Finding a crystal with a chosen band gap among crystals of space group P2_1/c

Which of 10 crystals of space group P2_1/c had a band gap of 0.622 eV, within 0.100 eV? To find out, we calculated the band gap of one candidate at a time, using PBEsol in VASP. For each candidate, the mean nearest-neighbour distance was available from earlier calculations, and we gathered these values into the table below.

```
candidate  mean nearest-neighbour distance (Å)
MgAs2P2                                  2.361
MgVBiO5                                  1.853
OsSbS                                    2.420
PbS2O5                                   1.656
SrBiO3                                   2.225
Ni3P2O8                                  1.660
WTeO6                                    1.905
NaAuCl4                                  2.379
Mg3WO6                                   1.956
KSb                                      3.187
```

We used a trend seen in earlier results for crystals of space group P2_1/c: those with a larger mean nearest-neighbour distance mostly had a smaller band gap. This guided which candidate we picked.

We started with NaAuCl4. Its band gap was 1.403 eV. We were above the target. Following the rule of thumb, we tried OsSbS, whose mean nearest-neighbour distance of 2.420 Å is larger. The result was 1.146 eV. Too high. We moved to a crystal with a larger mean nearest-neighbour distance and chose KSb, at 3.187 Å. Its result was 0.670 eV. This was the crystal we had been looking for, so the search stopped here.